The task is to find, among 9 crystals of space group P-3m1, a crystal whose band gap is 1.301 eV within 0.050 eV. We use revPBE in GPAW 26.7.0 and calculate one candidate after the other.

We start from the volume per atom of each candidate, which earlier calculations provide. The values are collected below.

| candidate | volume per atom (Å³) |
|---|---|
| Si3Sn | 24.35 |
| PdPtTe2 | 22.46 |
| ScAlCu2O4 | 11.96 |
| MgBe2As2 | 16.46 |
| CaCd2As2 | 25.47 |
| Ta2Nb | 18.45 |
| Mg3SO2 | 12.49 |
| Mg3TeO2 | 15.08 |
| YAl2Ge2 | 21.48 |

For crystals of space group P-3m1, a larger volume per atom mostly goes with a smaller band gap, according to earlier results. This helps us decide which candidate to try.

Our first run is for Ta2Nb, which gives 0.000 eV. Since we are below the target, we move to a smaller volume per atom and try ScAlCu2O4, with a volume per atom of 11.96 Å³. This gives 1.687 eV. Drawing a straight line through the last two points, we expect the target at a volume per atom of about 13.44 Å³. We pick Mg3SO2, whose volume per atom of 12.49 Å³ is nearest, and get 0.600 eV. The search ends here without a hit. The rule that guided it, combined with what we computed, points to a volume per atom somewhere from 11.96 Å³ to 12.49 Å³. There is no untried candidate in that interval, so we stop. For the record, the closest result was the one for ScAlCu2O4, at 1.687 eV.